For NiCuRu (Imm2), the pressure is adjusted until the change in volume per atom comes to -3.21 %, within 0.10 %. The change in volume per atom is calculated with rev-vdW-DF2 in CP2K. Runs are available only at 2.5, 5, 7.5 and 10 GPa.

Run one is at 10 GPa and gives -4.07 %. The starting setting was the most extreme one available. Its value fell short of the target. Settings on the far side do not exist, so the search moved the other way. With 5 GPa, the value is -2.16 %. The last two runs, joined by a straight line, point to about 7.7 GPa. The next run is at 7.5 GPa, the nearest setting. It gives -3.14 %. This is within the tolerance of the target, so the search stops.

The following table gives every run from the text above. The rows follow the order of the runs.

| pressure (GPa) | change in volume (%) |
|---|---|
| 10 | -4.07 |
| 5 | -2.16 |
| 7.5 | -3.14 |